## Searching among films with (110) faces for a target work function

Here the search runs over 12 films with (110) faces, seeking a work function of 4.18 eV within 0.06 eV. We compute one candidate at a time, with vdW-DF-cx in SIESTA. From earlier calculations, the candidates have these values of mean nearest-neighbour distance:

| candidate | crystal structure | film | mean nearest-neighbour distance (Å) |
|---|---|---|---|
| Si2Sn(110) | I4/mmm | 11.8 Å | 2.662 |
| GaBi(110) | zinc blende | 11.2 Å | 2.768 |
| Al(110) | fcc | 8.5 Å | 2.802 |
| FeNiPt2(110) | – | 8 Å, Ni at the surface | 2.544 |
| FeCoPt2(110) | – | 8 Å, Co at the surface | 2.549 |
| MnFePt2(110) | – | 8 Å, Mn at the surface | 2.650 |
| Co3Ni(110) | P4/mmm | 5.2 Å | 2.417 |
| YBi(110) | rock salt | 11.0 Å | 3.084 |
| MnNi(110) | CsCl type | 6.2 Å | 2.435 |
| PtRu(110) | P4/mmm | 9.5 Å | 2.649 |
| FePt(110) | – | 8 Å, Fe at the surface | 2.628 |
| NiPt(110) | P4/mmm | 13.3 Å | 2.589 |

We choose with a rule drawn from earlier results for films with (110) faces: a larger mean nearest-neighbour distance mostly means a smaller work function. We calculate YBi(110) first and obtain 3.64 eV. To bring the value up, we pick Al(110), whose mean nearest-neighbour distance of 2.802 Å is smaller. This yields 3.73 eV. The value is below the target, so we turn to a crystal with a smaller mean nearest-neighbour distance. For MnFePt2(110), at 2.650 Å, the result is 4.64 eV. Fitting a straight line to the last two results gives a mean nearest-neighbour distance of about 2.727 Å for the target. The best match left is GaBi(110), with 2.768 Å, and it gives 3.97 eV. A linear estimate based on the last two results suggests a mean nearest-neighbour distance of about 2.731 Å. We therefore calculate Si2Sn(110), whose mean nearest-neighbour distance of 2.662 Å is the nearest remaining, and find 4.16 eV. Since the result lies within the tolerance, this is the crystal sought and no further candidates need checking.